At what biaxial strain in its plane does the minimum direct gap of ZrSeS (single layer) reach 1.144 eV within 0.004 eV? Runs with PBEsol in GPAW 26.7.0 settle this. Calculations are available only at -1.6, -0.8, 0, +0.8 and +1.6 %, so the answer must be chosen from these settings.

A first calculation at 0 % yields 1.184 eV. The value is too high so far, and the direction of change is not yet known, so +0.8 % is tried next. The result is 1.204 eV. A straight line through the last two runs reaches the target near -1.60 %. The nearest available setting, -1.6 %, gives 1.141 eV. The target is reached at -1.6 %, where the value is 1.141 eV. In all, three runs were needed.

The table below lists all runs described above, in the order in which they were performed.

```
strain (%),minimum direct gap (eV)
0,1.184
0.8,1.204
-1.6,1.141
```